**Searching films that contain silicon for a given work function**

Among 12 films that contain silicon, one with a work function of 3.994 eV, within 0.040 eV, is wanted. Calculations with r2SCAN in VASP treat one candidate at a time. The following table gives the mean nearest-neighbour distance of the candidates. The values come from earlier calculations.

| candidate | crystal structure | film | mean nearest-neighbour distance (Å) |
|---|---|---|---|
| TiIrSi2(001) | P2_1/m | 12.0 Å | 2.413 |
| SrAuSi3(100) | I4mm | 6.6 Å | 2.646 |
| ZrWSi2(010) | Pmc2_1 | 5.0 Å | 2.497 |
| PtSi(010) | Pnma | 3.6 Å | 2.428 |
| NiRuSiGe(010) | Pmn2_1 | 16.5 Å | 2.357 |
| IrSi(001) | P2_13 | 7.1 Å | 2.418 |
| NbIrSi(001) | Pnma | 10.9 Å | 2.478 |
| WMo2Si6(001) | C222 | 19.7 Å | 2.521 |
| Si2GeSnC2(010) | Cm | 5.1 Å | 1.977 |
| LaRhSi3(100) | I4mm | 4.2 Å | 2.537 |
| PtIrSi2(100) | Pmn2_1 | 5.3 Å | 2.347 |
| NiPdSi2(010) | Pmn2_1 | 10.7 Å | 2.334 |

Among films that contain silicon, a larger mean nearest-neighbour distance has in earlier results mostly gone together with a smaller work function. The search draws on this tendency.

The first candidate is NbIrSi(001). Its work function comes out as 4.287 eV.

Too high a result points to a crystal with a larger mean nearest-neighbour distance. The choice is LaRhSi3(100), with 2.537 Å. It yields 4.106 eV.

The next candidate, SrAuSi3(100), has a larger mean nearest-neighbour distance of 2.646 Å, since the last result was too high. It gives 3.976 eV.

With 3.976 eV, SrAuSi3(100) lies within the tolerance. The search ends after three runs.